This entry looks for the share of In replaced by Al at which In3Se2S (single layer) has a mean nearest-neighbour distance of 2.3943 Å, within 0.0030 Å. The runs use PET-OMAD-S in UPET 0.3.1. The settings that can be computed are 0, 33.3, 50, 83.3 and 100 %.

The first calculation is done at 83.3 %. It gives 2.4013 Å. The value is above the target. A second run at 33.3 % is needed to find the direction. It gives 2.4729 Å. The last change took the value further from the target. The next setting is 100 %, in the other direction. It gives 2.3929 Å. The search ends here, after three runs. The result is within the tolerance.